This page records a search for the biaxial strain in the (0001) plane that brings the in-plane stress of WSe2 (P6_3/mmc) to 5.540 GPa (tolerance 0.600 GPa), using PBE+D3(BJ) in GPAW. Runs are possible at -2.4, -1.2, +1.2 and +2.4 % and at no other settings.

The first run, at +1.2 %, gives 2.693 GPa.

The result so far is too low. Since more stretching needs more tensile stress, I moved to +2.4 %, which gives 5.155 GPa. The target of 5.540 GPa is met within the tolerance, and the search stops.